A survey of crystals that contain sodium in pursuit of a target band gap

One at a time, 10 crystals that contain sodium are examined with r2SCAN+D3(BJ) in GPAW to find a crystal whose band gap comes to 5.0 eV, within 0.2 eV. All structures entered the calculations already relaxed, the relaxation having been done with PBE.

For each candidate, the mean atomic mass is available in advance, as shown here.

| candidate | structure | mean atomic mass (u) |
|---|---|---|
| BaNaGaF6 | P312 | 38 |
| Ba2NaLiH6 | Fm-3m | 31 |
| NaLiC2 | Imm2 | 13 |
| NaCu2AuHg2I8 | F222 | 126 |
| NaInO | half-Heusler | 51 |
| NaSr2LiH6 | Fm-3m | 21 |
| NaLi7O4 | P-43m | 11 |
| NaAgO | half-Heusler | 49 |
| Na3PS4 | P-42_1c | 29 |
| Na4Tl3Cd | P-4m2 | 102 |

In crystals that contain sodium, as earlier calculations show, a higher mean atomic mass mostly coincides with a smaller band gap. The search takes this tendency as its guide.

Beginning with Na4Tl3Cd, the band gap is found to be 0.0 eV. The result falls short of the target, and the search turns to a lower mean atomic mass. The choice is NaSr2LiH6, at 21 u, which yields 2.3 eV. The last result lies below the target, which points to a crystal with a lower mean atomic mass. NaLi7O4, at 11 u, produces 5.1 eV. This crystal fulfils the requirement, and no further candidates need to be examined.